The share of Si replaced by Pb is to be found at which Si6GeSn (P-42m) has a volume per atom of 38.2 Å³, within 0.8 Å³. Calculations are done with PBEsol in VASP. Runs can be performed at the following settings only: 0, 16.7, 50, 83.3 and 100 %.

The first run is made at 0 %. Result: 21.9 Å³.

An extreme setting was used first and produced a result below the target. Only one side of the range is left to search. 16.7 % gave 24.0 Å³.

The last change moved toward the target without reaching it. At 83.3 %, further along, 34.9 Å³ is obtained.

Not far enough yet. Continuing in the same direction, the run at 100 % gives 37.9 Å³.

With this, the target of 38.2 Å³ is matched within the tolerance. The search ends here.